Calculations with UPET at the PET-OMAD-S level are employed to determine the biaxial strain in the (100) plane at which the strain normal to the plane of Ni3Sn2Sb2 (C2/m) equals -1.012 % within 0.200 %. Because runs can be performed only at -2, -1, +1 and +2 %, the discussion that follows is confined to these settings.

The search begins at +2 %, where the result is -2.085 %. The result so far was too low, and since a crystal that is stretched in a plane usually gets thinner across it, the next run used +1 %, which gave -1.091 %. Since this meets the target of -1.012 % within the tolerance, the search ended here, having required two runs in all.